# Searching elemental crystals for a target elastic constant C44

Which of 9 elemental crystals has an elastic constant C44 of 56.58 GPa, within 3.00 GPa? We calculate the elastic constant C44 one candidate at a time with SevenNet-l3i5 in SevenNet.

Below, each candidate is listed with its mean nearest-neighbour distance from earlier calculations.

```
candidate	structure	mean nearest-neighbour distance (Å)
Ti	fcc	2.90
Si	diamond	2.37
Pd	fcc	2.80
Sn	bcc	3.31
Be	hcp	2.23
Re	fcc	2.78
Al	hcp	2.83
Ag	bcc	2.87
Bi	Pm-3m	3.28
```

The choice is guided by earlier results for elemental crystals: where the mean nearest-neighbour distance is larger, the elastic constant C44 is mostly lower.

Starting from Be, the calculated elastic constant C44 is 66.84 GPa. The value lies above the target. Next is Si, whose mean nearest-neighbour distance of 2.37 Å is larger, and it gives 57.34 GPa. With this result, the crystal that was looked for is found after two runs.